At what biaxial strain in the (0001) plane does the mean nearest-neighbour distance of Cs2ZrZn3F12 (R-3m) reach 2.1817 Å, within 0.0020 Å? We answer this with SevenNet-l3i5 calculations in SevenNet. Only 0, +1.2, +2.4 and +3.6 % can be used as settings for the runs.

The first run, at 0 %, gives 2.1442 Å. The current value is too low. As stretching a crystal usually moves its atoms apart, +1.2 % is the sensible next step, and it gives 2.1567 Å.

A straight line through the last two runs reaches the target at about +3.6 %. The nearest available setting is +3.6 %, which gives 2.1831 Å. Close enough to 2.1817 Å, so the search is complete.